At what share of Li replaced by Na does the band gap of LiF (rock salt) equal 6.80 eV to within 0.10 eV? This is determined by PBE+D3(BJ) calculations in GPAW. Only the settings 0, 33.3, 66.7 and 100 % can be computed.

Starting at 100 %, the result is 6.36 eV. An extreme setting was used first and gave a value below the target. The search is thus confined to the settings on the opposite side, of which 66.7 % is taken next. It yields 6.79 eV. This meets the target: at 66.7 % the value is 6.79 eV.